Among 11 films that contain tellurium, we look for one with an ionisation energy of 5.243 eV, within 0.030 eV, calculating the ionisation energy with r2SCAN in GPAW for one candidate at a time.

Earlier calculations give the band gap for every candidate, as summarised in the following table.

| candidate | crystal structure | film | band gap (eV) |
|---|---|---|---|
| MgCdTe2(11-20) | R3m | 6.9 Å | 2.336 |
| Cs2Te3(110) | Cmc2_1 | 20.6 Å | 0.929 |
| Zn2BeTeS2(010) | Imm2 | 7.8 Å | 1.938 |
| HgZnTe2(11-20) | R3m | 8.9 Å | 1.472 |
| Pb4TeSe2S(001) | C2/m | 21.3 Å | 0.891 |
| Mg4HgTe5(100) | I-4 | 5.1 Å | 2.326 |
| CdPbTeSe(11-20) | R3m | 6.4 Å | 1.979 |
| HgTe(10-10) | wurtzite | 12.0 Å | 0.690 |
| BaTeS2(100) | P-42_1m | 14.4 Å | 1.465 |
| Mg5Te3Se2(100) | C2/m | 13.7 Å | 1.801 |
| AgInTe2(110) | I-42d | 4.5 Å | 1.985 |

Earlier results for films that contain tellurium show that those with a larger band gap mostly have a higher ionisation energy, and we use this to guide the choice among them. For HgZnTe2(11-20), the first candidate, we obtain 5.346 eV. Being above the target, this calls for a candidate with a smaller band gap. BaTeS2(100), at 1.465 eV, gives 5.468 eV. Against expectation, the value for BaTeS2(100) moved away from the target, so the band gap is only part of the picture. We continue nonetheless. To bring the result down, we pick a crystal with a smaller band gap, namely Pb4TeSe2S(001) (0.891 eV), and obtain 5.223 eV. This is within the tolerance of the target value, so this crystal is the one we were looking for, found after three runs.